# The biaxial strain in the (100) plane at which Li2AgCl3 (Immm) reaches a chosen density

At which biaxial strain in the (100) plane does the density of Li2AgCl3 (Immm) reach 3.440 g/cm³, within 0.005 g/cm³? Calculations with MACE-MPA-0+D3(BJ) in MACE answer this. We are restricted to runs at 0, +0.8, +1.6 and +2.4 %.

At 0 %, the first calculation gives 3.473 g/cm³. The value so far is too high. Since stretching a crystal usually lowers its density, the next setting to try is +0.8 %, which gives 3.441 g/cm³. That result is close enough to 3.440 g/cm³, and the search stops after two runs.